Calculations with PBE in VASP determine the biaxial strain in the (111) plane at which the density of states near the Fermi level of V3Si (Pm-3n) comes to 1.39 states/eV per atom, within 0.01 states/eV per atom. Calculations are available only at -3, -2, -1 and 0 %.

Starting at 0 % gives 1.53 states/eV per atom.

With the first run at an extreme setting giving too high a value, the search can continue on one side only. It continues with −1 %, which gives 1.46 states/eV per atom.

The last two runs, joined by a straight line, reach the target at about −2.0 %. The run at −2 %, the nearest setting, yields 1.39 states/eV per atom.

This meets the target within the tolerance, and no further runs are needed.